**A step-by-step search among crystals that contain oxygen for a target minimum direct gap**

Here is our question. Which of 10 crystals that contain oxygen has a minimum direct gap of 2.097 eV, within 0.090 eV? We calculate the minimum direct gap for one candidate at a time, using LDA in CP2K 2026.2.

Here are the candidates with their mean atomic mass. These values are known in advance.

```
candidate  structure  mean atomic mass (u)
SiGeO4        P2_1/c                 27.45
YInCO         P6_3mc                 57.93
InCuO2      P6_3/mmc                 52.59
AlInO3          C2/m                 37.96
La2AlGaO6       C2/m                 47.05
Zn7GeO8           Cm                 41.14
B6O             R-3m                 11.55
MgZrO3          P4mm                 32.71
MgAs2O6         C2/m                 30.02
ZnSn5O6         P4mm                 62.91
```

Earlier results for crystals that contain oxygen show a trend. Those with a higher mean atomic mass mostly have a smaller minimum direct gap. We use this to guide our choice. The first candidate is MgZrO3. Its minimum direct gap comes out as 2.271 eV. This result is too high. So we pick a crystal with a higher mean atomic mass. We choose AlInO3, whose mean atomic mass is 37.96 u. It gives 2.126 eV. So this crystal matches the target of 2.097 eV. We can stop the search now.